Search among 10 crystals that contain germanium for a shear modulus of 10.1 GPa within 1.0 GPa, calculating one candidate at a time with PET-OMat-S in UPET.

Earlier calculations give the volume per atom of each candidate:

<table>
<tr><th>candidate</th><th>volume per atom (Å³)</th></tr>
<tr><td>GeSe2 (I-42d)</td><td>29.99</td></tr>
<tr><td>HfPtGe (half-Heusler)</td><td>19.61</td></tr>
<tr><td>Pd4Ir2SiGe2 (Pm)</td><td>15.19</td></tr>
<tr><td>HfTiNb2Ge8 (C222)</td><td>16.77</td></tr>
<tr><td>Ti3MoSi3Ge (Pm)</td><td>15.06</td></tr>
<tr><td>Ru2SiGe (P2_1)</td><td>13.95</td></tr>
<tr><td>Si2Ge3Sn (Cmc2_1)</td><td>24.22</td></tr>
<tr><td>Pt5RuSi5Ge (Pm)</td><td>14.86</td></tr>
<tr><td>AuRuGe2 (Pmn2_1)</td><td>16.91</td></tr>
<tr><td>Si11GeC2 (R3m)</td><td>17.58</td></tr>
</table>

Among crystals that contain germanium, a larger volume per atom has mostly gone with a lower shear modulus in earlier results. The choice follows this.

1. Run 1 is Pt5RuSi5Ge, with shear modulus at 49.2 GPa.
2. To bring the result down, Si2Ge3Sn was tried, having a larger volume per atom of 24.22 Å³. It gives 43.3 GPa.
3. The result is too high, so GeSe2 follows, its volume per atom larger at 29.99 Å³. Result 10.2 GPa.

This crystal meets the target of 10.1 GPa within tolerance. Search ends.